Runs with LDA in Quantum ESPRESSO were carried out on Mg3BN3 (P4/mmm) to find the biaxial strain in the (001) plane that gives a minimum direct gap of 0.605 eV, within 0.010 eV. Runs are possible at -2, -1, 0 and +1 % and at no other settings.

A first run was made at 0 %, giving 0.506 eV.

A second run at -1 % was needed, because the value was too low and one run alone gives no direction. It yielded 0.601 eV.

The value is accepted, since it falls within the tolerance of the target. The search ends after two runs.